We look for the pressure that brings the band gap of ZnPbS2 (P-6m2) to 0.90 eV. A deviation of 0.01 eV is allowed. The method is rev-vdW-DF2, in VASP 6.6.1. The choice of setting is limited to 0, 0.5, 1 and 1.5 GPa.

The calculation at 1.5 GPa comes first. It gives 0.78 eV. Run one used an end setting and came out too low. That leaves settings on one side only. Next is 1 GPa, which gives 0.84 eV. The last two runs give a straight line. It reaches the target at about 0.50 GPa. We run at 0.5 GPa, the nearest setting, and get 0.86 eV.

The last step went the right way, but not far enough. The next run is at 0 GPa, further on. It gives 0.91 eV. This is within the tolerance. The search ends. Exactly 0.90 eV would follow at about 0.100 GPa, by interpolation between the runs.